I wanted to find the biaxial strain in the (001) plane at which the mean nearest-neighbour distance of Ta3Nb3Br16 (Cm) reaches 2.6267 Å, within 0.0004 Å, using rev-vdW-DF2 calculations in CP2K. My runs are restricted to a fixed set of settings, namely -0.5, 0, +0.5 and +1 %.

Starting point: 0 %, result 2.6295 Å. The last value was too high. Because stretching a crystal usually moves its atoms apart, I chose -0.5 % for the next run, and it gave 2.6267 Å. The result lies within the tolerance of the target, so no further runs are needed.